Among 14 crystals that contain oxygen, we are looking for one with a band gap of 1.1 eV, within 0.2 eV. We compute the band gap for one crystal after another, using revPBE+D3(BJ) in CP2K 2026.2. The geometry of each crystal comes from an earlier relaxation with PBE. The mean atomic mass is known for each crystal on the list:

```
candidate,mean atomic mass (u)
AlPO4 (P3_121),20.33
SiO2 (C2),20.03
GeC2O6 (C222),21.41
Mg7ZnO8 (P2/m),22.72
Ba2PbO4 (I4/mmm),77.98
Sn3PbO8 (Cmmm),57.61
GaAgSn2O6 (R3),51.10
AlGaIn2Cd2O8 (C2/m),48.51
Si2GeO6 (C222),24.98
AlGaO3 (Cm),28.94
SiGeCO6 (P2),23.19
SrCdTeO (Cmcm),85.91
LaAl2BiO6 (R32),49.78
Rb2PbO3 (Cmc2_1),71.02
```

Among crystals that contain oxygen, earlier results show that a higher mean atomic mass mostly comes with a smaller band gap. This guides which candidate we try next.

1. We start with GeC2O6, and its band gap comes out as 4.0 eV.
2. The result exceeds the target, so a higher mean atomic mass is needed. GaAgSn2O6 has 51.10 u and gives 0.0 eV.
3. If we draw a straight line through the last two points, the target sits near a mean atomic mass of 42.94 u. The nearest remaining candidate is AlGaIn2Cd2O8, at 48.51 u, which gives 1.3 eV.

This is the one, so we stop the search here.